At which share of N replaced by S does the lattice parameter c of SiGeN2O (P2_1) come to 5.522 Å, within 0.007 Å? We answer this with PBEsol calculations in Quantum ESPRESSO. Calculations are available only at 0, 8.33, 12.5 and 25 %.

Starting at 8.33 %, we obtain 5.456 Å. The result lies below the target. To establish the direction, a second run at 12.5 % is needed, and it gives 5.482 Å. From the last two runs, a linear estimate puts the target at about 18.9 %. The closest available setting is 25 %, which gives 5.520 Å. The target of 5.522 Å is thus met within the tolerance, and the search stops here.